This entry searches for the share of Cd replaced by Mg at which CdTe (zinc blende) has a Poisson's ratio of 0.3874, within 0.0030. All runs use PET-OMAD-S in UPET 0.3.1. Runs are available only at 0, 25, 50, 75 and 100 %.

The search starts at 0 %. The result is 0.3495.

The first run used the setting at the end of the range, and its value was too low. Only settings on one side remain. The next run uses 50 % and gives 0.3658.

Still short of the target, in the right direction. The next run is at 100 %, giving 0.3965.

A straight line through the two latest runs meets the target at about 85 %. At 75 %, the nearest setting, the run gives 0.3802.

No setting meets the target. The target of 0.3874 lies between the results for 75 % and 100 %, but neither is within the tolerance. The closest is 75 %, with 0.3802. A straight line between the two results reaches 0.3874 at about 86 %.

Runs, in the order made:

<table>
<tr><th>share replaced (%)</th><th>Poisson's ratio</th></tr>
<tr><td>0</td><td>0.3495</td></tr>
<tr><td>50</td><td>0.3658</td></tr>
<tr><td>100</td><td>0.3965</td></tr>
<tr><td>75</td><td>0.3802</td></tr>
</table>